The question for ScGe2SbTe5 (P3m1) is at which biaxial strain in the (0001) plane its band gap reaches 0.30 eV, within 0.01 eV. We answer it with rev-vdW-DF2 calculations in VASP. For this study, runs are limited to -3, -2, -1 and 0 %, with nothing in between.

We start at -1 % and get 0.39 eV.

Since the result is too high and a single run gives no direction, we add a run at -3 %, which gives 0.19 eV.

The straight line through the two most recent runs hits the target around -1.9 %. At -2 %, the nearest available setting, we get 0.31 eV.

Close enough to the target of 0.30 eV, so we are done after three runs.